For BaS (rock salt), which pressure gives a band gap of 2.131 eV within 0.006 eV? Calculations with PBE+SOC in Elk decide. Structural relaxation was done separately, with r2SCAN. The admissible settings are 0, 1, 2 and 3 GPa, and no others.

First run, at 2 GPa: 2.117 eV. Below the target, with no direction known from a single run. Run 2, at 3 GPa: 2.086 eV.

Going the other way, to 0 GPa: 2.179 eV. The target lies between the results at 0 GPa and 2 GPa, so 1 GPa, between them, is next. It gives 2.148 eV. The target 2.131 eV falls between the results for 1 GPa and 2 GPa, which are adjacent settings. Both miss the tolerance. Closest: 2 GPa, at 2.117 eV. A straight line between the two results crosses the target near 1.5 GPa.